**Choosing the biaxial strain in the (110) plane for a target mean nearest-neighbour distance in GaAs (zinc blende)**

This section looks for the biaxial strain in the (110) plane that brings the mean nearest-neighbour distance of GaAs (zinc blende) to 2.462 Å within 0.001 Å. Each run is a bond-order calculation in LAMMPS. Calculations are limited to this set: -1, 0, +1 and +2 %.

We start at 0 % and get 2.453 Å.

The result so far is too low. Since stretching a crystal usually moves its atoms apart, the next run uses +2 %, which gives 2.462 Å.

That is close enough to 2.462 Å, and the search ends after two runs.